The target is a band gap of 2.38 eV, within 0.10 eV, among 13 crystals that contain magnesium. Each candidate is calculated separately with rev-vdW-DF2 in VASP. The structures were relaxed beforehand with r2SCAN.

Known values of mean atomic mass for the candidates:

| candidate | structure | mean atomic mass (u) |
|---|---|---|
| MgGeSb2 | I-42d | 85.11 |
| Mg2SiGeN4 | P2_1 | 25.67 |
| Mg2SiSnN4 | P2_1 | 31.43 |
| MgScAu6 | P-6m2 | 156.39 |
| MgGeBi2 | I-42d | 128.72 |
| MgScAu6 | P-3m1 | 156.39 |
| MgZn2Te3 | Cm | 89.64 |
| MgF2 | rutile | 20.77 |
| MgPbSeS | P4/mmm | 85.63 |
| MgHg4Te4Se | I-4 | 141.60 |
| LuMg2TaO6 | P4/mmm | 50.05 |
| MgZn3Te4 | Amm2 | 91.36 |
| MgPbS2 | P3m1 | 73.91 |

Among crystals that contain magnesium, a higher mean atomic mass mostly goes with lower values of band gap, according to earlier results. The search uses this. Calculated first, MgPbSeS gives 0.00 eV. That is too low, so a crystal with a lower mean atomic mass comes next: Mg2SiSnN4, with 31.43 u. It gives 2.32 eV. Mg2SiSnN4 gives 2.32 eV, which meets the target.